### Finding the strain along [010] under uniaxial stress that gives Ba4NbSbS8 (C2/m) the uniaxial stress we want

For Ba4NbSbS8 (C2/m), we look for the strain along [010] under uniaxial stress that brings the uniaxial stress to −1.729 GPa, within 0.100 GPa. Each run uses SevenNet-l3i5 in SevenNet. The settings we can actually compute are -2.4, -1.2, +1.2 and +2.4 %, and that is the full list.

At +2.4 %, our first calculation gives 1.109 GPa.

Right now we are too high. Here the physics helps: more stretching needs more tensile stress. That points us to −1.2 %, which gives −0.763 GPa.

The linear estimate from the last two runs puts the target at about −3.1 %. So we go to −2.4 %, the nearest setting we have, which gives −1.723 GPa.

We now hit −1.729 GPa within the tolerance, which finishes the search after three runs.

This table collects the runs described above, in the order we did them.

| strain (%) | uniaxial stress (GPa) |
|---|---|
| 2.4 | 1.109 |
| −1.2 | −0.763 |
| −2.4 | −1.723 |